# Adjustment of biaxial strain in the (110) plane toward a set density for Zr3HfO8 (I-42m)

At which biaxial strain in the (110) plane does the density of Zr3HfO8 (I-42m) come to 6.938 g/cm³, within 0.010 g/cm³? This was answered with PET-OMat-S calculations in UPET 0.3.1. Runs were possible only at -1.5, -0.75, 0, +0.75 and +1.5 %.

A first calculation at 0 % returned 6.995 g/cm³.

It is known that stretching a crystal usually lowers its density. Because the current value was too high, +1.5 % was chosen next. It gave 6.871 g/cm³.

A linear estimate from the last two runs put the target near +0.69 %. The run at +0.75 %, the closest setting available, gave 6.931 g/cm³.

The tolerance was met at this point, and the search for 6.938 g/cm³ was complete.